**TiWGe (P-62m): finding the biaxial strain in the (11-20) plane that gives the wanted density**

At what biaxial strain in the (11-20) plane does the density of TiWGe (P-62m) reach 10.63 g/cm³, within 0.01 g/cm³? We answer this with r2SCAN calculations in VASP. Only a fixed set of settings can be run: -1, -0.5, 0, +0.5 and +1 %.

First run: at 0 %, we get 10.72 g/cm³.

The last value was too high. Since stretching a crystal usually lowers its density, the right move is toward +0.5 %. The result there is 10.67 g/cm³.

A straight line through the last two points meets the target at roughly +0.90 %. So we try +1 % next. The result is 10.63 g/cm³.

Good, that is within the tolerance. No more runs are needed.